The task is to pick, from 11 crystals that contain yttrium, a crystal with a mean nearest-neighbour distance of 2.48 Å within 0.04 Å. We calculate the mean nearest-neighbour distance with PBEsol in VASP, one candidate at a time.

We already know the mean atomic mass of every candidate, as the table below shows.

```
candidate  structure  mean atomic mass (u)
Y3Hf            Imm2                111.30
Y2ScAlO6      P4/mmm                 34.57
Y2GaInO6          R3                 45.83
YZrHf2         P-6m2                134.28
YFe2Ge2       I4/mmm                 69.17
YRu3Si2       P6/mmm                 74.71
Y4Sb2AsP        P2/m                 88.13
CaY2Se4       spinel                 76.25
Y3Cu2Au        P-3m1                 98.46
Y2Sc5InN8     P4/mmm                 39.34
LuYAl2O6         R32                 41.38
```

In earlier results for crystals that contain yttrium, the mean atomic mass and the mean nearest-neighbour distance mostly rise together, those with a higher mean atomic mass having a larger mean nearest-neighbour distance. We follow this trend in choosing.

For YRu3Si2, the first candidate, the result is 2.53 Å. The value lies above the target, so the next candidate should have a lower mean atomic mass. We choose YFe2Ge2 (69.17 u) and obtain 2.46 Å. The result agrees with 2.48 Å within the tolerance, so this is the crystal that was sought.